For HgTe (zinc blende), runs with PBEsol in GPAW were used to locate the share of Hg replaced by Zn that gives a mean nearest-neighbour distance of 2.652 Å ± 0.010 Å. Results exist for the settings 0, 25, 50, 75 and 100 % only. Intermediate settings were not computed.

The run at 50 %, the first of the series, gives 2.681 Å. Being too high, the result calls for a second run. With no direction known from one run, 0 % is chosen, giving 2.819 Å. Moving in that direction led away from the target. The next calculation, at 100 %, gives 2.621 Å. A straight line through the last two runs reaches the target at about 84 %. The nearest available setting is 75 %, which gives 2.653 Å. The result is close enough to 2.652 Å, so no further runs are needed. The search took four runs.